Adjusting biaxial strain in the (0001) plane to set the density of SrMgSe2 (R-3m)

Calculations with PBEsol in Quantum ESPRESSO were used to find the biaxial strain in the (0001) plane that brings the density of SrMgSe2 (R-3m) to 4.594 g/cm³ within 0.009 g/cm³. The computed settings are restricted to -2.25, -1.5, -0.75 and 0 %.

A first run was made at 0 %. It gives 4.534 g/cm³. Because stretching a crystal usually lowers its density and the present value is too low, setting -0.75 % was taken next. It gave 4.577 g/cm³. The last step went in the right direction but not far enough, so the next run was made further on, at -2.25 %. It gives 4.667 g/cm³. The target is bracketed by the runs at -2.25 % and -0.75 %. A run at -1.5 %, between them, yields 4.621 g/cm³. Between the adjacent settings -1.5 % and -0.75 % the result passes the target of 4.594 g/cm³, but at neither setting is it within the tolerance. The best available setting is -0.75 % (4.577 g/cm³). Interpolating linearly gives approximately -1.04 %.